### Adjustment of pressure to set the density of W3MoS8 (P-6m2)

Calculations with GFN1-xTB in tblite were used to find the pressure giving W3MoS8 (P-6m2) a density of 7.62 g/cm³, within 0.03 g/cm³. No runs were possible between or beyond the listed settings, which were 0, 1.5, 3 and 6 GPa.

At 0 GPa, the first run gave 7.30 g/cm³. Because pressure raises the density and the value so far was too low, the setting 1.5 GPa was tried next. It gave 7.48 g/cm³. A straight line through the last two runs reached the target at about 2.7 GPa. The nearest setting available, 3 GPa, gave 7.63 g/cm³. This was within the tolerance, and the search ended after three runs.